Locating the wanted maximum zone-centre phonon frequency without LO shift among crystals of space group I-4m2

Task: find which of 10 crystals of space group I-4m2 has a maximum zone-centre phonon frequency without LO shift of 347 cm⁻¹, within 10 cm⁻¹. The maximum zone-centre phonon frequency without LO shift is calculated for one candidate at a time with PET-OMat-S in UPET 0.3.1.

Each candidate's bulk modulus, as obtained in earlier calculations, is given here.

```
candidate	bulk modulus (GPa)
GdCoAgB2	144.6
TiFePdSi2	162.8
Sc5In2N7	130.9
CoPdB2	233.7
Al2CuAsSe2	65.1
Mg5TeSe2S2	45.2
Mg2HgTe2Se	36.9
TiNiRuSi2	175.0
Ga2InN3	146.8
HfCoNiSi2	178.5
```

For crystals of space group I-4m2, the maximum zone-centre phonon frequency without LO shift is mostly higher where the bulk modulus is higher, according to earlier results. The next candidate is chosen on this basis.

Starting with Mg2HgTe2Se, the result is 271 cm⁻¹. Since the value is too low, the next candidate is Al2CuAsSe2, whose bulk modulus is higher (65.1 GPa). Result: 382 cm⁻¹. Linear estimate: bulk modulus of about 56.2 GPa. Nearest remaining candidate: Mg5TeSe2S2 (45.2 GPa), giving 344 cm⁻¹. This is the crystal being looked for. The search ends after three runs.